For SiO2 (P3_121), I want to know at which biaxial strain in the (11-20) plane the minimum direct gap equals 5.57 eV to within 0.02 eV. I run VASP with PBE at a series of settings to find out. Runs are possible only at 0, +1, +2 and +3 %, so the answer has to come from these settings.

I started at +1 %, which gives 5.91 eV. That is too high, but from one run I cannot yet say which way the setting should change. A second run at +3 % gives 5.58 eV. This result lies within the tolerance, and I ended the search at this point.